### Picking one of the crystals of space group Cm that contain carbon by its shear modulus

The question: which of 17 crystals of space group Cm that contain carbon has a shear modulus of 76.9 GPa, within 7.0 GPa? The shear modulus is calculated with PET-MAD-S 1.6 in UPET, one candidate at a time. Previous calculations already give one property for each candidate. That property is the volume per atom. The table shows it.

```
candidate    volume per atom (Å³)
ZrHf3Si4C8                 12.696
Ta3W3C5                    11.300
Zr3HfSi4C8                 12.755
Si9GeC4                    13.979
Si3Ge5C2                   16.947
Si3Ge3C                    17.991
TiWCN                      10.127
Si5Ge4PbC2                 18.671
TiNbCN                     10.492
Ag3Te2C3SN3                27.138
HfSi4C5                    11.313
Ta2Nb3CN4                  10.992
NbMoSi3C5                  11.607
TaWCN                      10.708
Nb2V2CN3                    9.958
Ag3TeC3S2N3                24.965
Ge2SnC3                    13.307
```

Earlier results for crystals of space group Cm that contain carbon show a trend. Those with a larger volume per atom mostly have a lower shear modulus. We use this to guide the choice.

The search begins with TiNbCN, which gives 154.7 GPa.

Too high. The next choice is Si3Ge5C2, whose volume per atom is larger, at 16.947 Å³. Its result is 70.0 GPa.

This is the crystal we wanted. No further candidates are needed.